This section describes a search among 9 point defects in crystals that contain silicon for a maximum gap near the Fermi level of 2.54 eV, within a tolerance of 0.10 eV. Each candidate was calculated in turn with GFN1-xTB as implemented in tblite. The following table lists the distance to the site's neighbours of each candidate, taken from earlier calculations.

```json
[
  {"candidate": "Si4SnC5", "crystal structure": "I-4m2", "defect": "Bi-doped, cell of 50 atoms", "mean distance to neighbours (Å)": 2.16},
  {"candidate": "SiC7", "crystal structure": "P-42m", "defect": "As-doped, −1% biaxial strain in the (001) plane, cell of 32 atoms", "mean distance to neighbours (Å)": 1.81},
  {"candidate": "Si3PbC4", "crystal structure": "P3m1", "defect": "Ta-doped, cell of 32 atoms", "mean distance to neighbours (Å)": 2.14},
  {"candidate": "Si4GeC5", "crystal structure": "P3m1", "defect": "Al-doped, cell of 40 atoms", "mean distance to neighbours (Å)": 2.07},
  {"candidate": "Si3Ge7", "crystal structure": "R3m", "defect": "B-doped, cell of 30 atoms", "mean distance to neighbours (Å)": 2.21},
  {"candidate": "SiGe5C6", "crystal structure": "P31m", "defect": "B-doped, cell of 36 atoms", "mean distance to neighbours (Å)": 2.05},
  {"candidate": "SiC5", "crystal structure": "P3m1", "defect": "Al-doped, +0.75% biaxial strain in the (0001) plane, cell of 54 atoms", "mean distance to neighbours (Å)": 1.89},
  {"candidate": "Si7Ge8Sn", "crystal structure": "Cm", "defect": "Sb-doped, cell of 32 atoms", "mean distance to neighbours (Å)": 2.66},
  {"candidate": "Si", "crystal structure": "I4_1/amd", "defect": "In-doped, +1% biaxial strain in the (001) plane, cell of 54 atoms", "mean distance to neighbours (Å)": 2.66}
]
```

The choice is guided by earlier results for point defects in crystals that contain silicon: those with a larger distance to the site's neighbours mostly have a smaller maximum gap near the Fermi level.

For the first candidate, B-doped Si3Ge7, the calculation yields a maximum gap near the Fermi level of 0.28 eV. Since the result is too low, we moved to a smaller distance to the site's neighbours and calculated Al-doped SiC5 (1.89 Å), obtaining 1.36 eV. This is too low, so the next candidate should have a smaller distance to the site's neighbours. We chose As-doped SiC7, with a distance to the site's neighbours of 1.81 Å, which gives 3.47 eV. Taken together, the results so far and the rule that guided the search place the wanted crystal at a distance to the site's neighbours between 1.81 Å and 1.89 Å. None of the candidates not yet computed falls within this interval, so the search ends here. The closest result was obtained for As-doped SiC7, at 3.47 eV.